# Matching of a target formation energy within a set of crystals of four elements

The task is to identify which of 10 crystals of four elements has a formation energy of -0.43 eV/atom within 0.07 eV/atom. Candidates are calculated one after another with vdW-DF-cx, using SIESTA. Values of mean nearest-neighbour distance from earlier calculations are given below for all candidates.

| candidate | structure | mean nearest-neighbour distance (Å) |
|---|---|---|
| LiTaCu2S4 | P-42m | 2.346 |
| Al3CuP2Se2 | P-4m2 | 2.400 |
| Al3CuP2Te2 | P-4m2 | 2.472 |
| Ba3ZrSn2O9 | P4/mmm | 2.255 |
| Zr3Hf2Ti3N8 | P2/m | 2.180 |
| KLuIrO4 | I4mm | 2.071 |
| TaWMoP3 | Cm | 2.464 |
| Sn2PbSe2S | P3m1 | 2.980 |
| MnNiP2S6 | C2 | 2.154 |
| Mg2Zn3CdO6 | Cm | 2.002 |

In earlier results for crystals of four elements, the mean nearest-neighbour distance and the formation energy mostly increase together. This relation, limited to crystals of four elements, served as a guide in the search.

The calculation for Zr3Hf2Ti3N8, chosen as the first candidate, gives -2.16 eV/atom.

This result is too low, so a crystal with a larger mean nearest-neighbour distance is taken next: Al3CuP2Te2, with a mean nearest-neighbour distance of 2.472 Å. It gives -0.39 eV/atom.

As this value lies within the tolerance of the target, the search among the crystals was concluded with this candidate.